Which of 13 phosphorus-doped crystals that contain oxygen has a substitution energy of 5.88 eV, within 0.10 eV? To answer this, we run SevenNet-0 calculations in SevenNet, one candidate at a time. Earlier calculations give the change in volume per atom of each candidate, as listed below.

```
candidate   crystal structure                     defect  change in volume (%)
GeO2                 P4_2/mnm  P-doped, cell of 24 atoms                 8.026
BaSrTi2O6                P4mm  P-doped, cell of 40 atoms                 4.542
ZnCuO2                   P3m1  P-doped, cell of 36 atoms                 1.674
MgZnCdO3                 P3m1  P-doped, cell of 24 atoms                 4.238
ZrHfSi2O8                 I-4  P-doped, cell of 24 atoms                 5.763
SrHfO3                 I4/mcm  P-doped, cell of 30 atoms                 4.537
Ga2O3                    C2/m  P-doped, cell of 30 atoms                 4.534
ZrHfGe2O8                 I-4  P-doped, cell of 24 atoms                 9.124
Hf3Ti3N4O6               Amm2  P-doped, cell of 48 atoms                 1.493
Ba2ZrHfO6              P4/mmm  P-doped, cell of 30 atoms                 4.585
Ba2TiNbO6              P4/mmm  P-doped, cell of 30 atoms                 4.370
Ba2ScTaO6                Amm2  P-doped, cell of 30 atoms                 4.390
ScInSiGeO7                 P1  P-doped, cell of 33 atoms                 3.193
```

Earlier results for phosphorus-doped crystals that contain oxygen show that those with a larger change in volume per atom mostly have a higher substitution energy. I use this to guide the choice.

We start with P-doped Ba2TiNbO6, whose substitution energy comes out at 5.55 eV.

This is below the target, so we pick a crystal with a larger change in volume per atom next: P-doped Ba2ZrHfO6, with a change in volume per atom of 4.585 %. It gives 6.69 eV.

Because the result is too high, we move to a smaller change in volume per atom and choose P-doped Ba2ScTaO6 (4.390 %). Its result is 5.82 eV.

The result falls within the tolerance, so this is the crystal the search is after.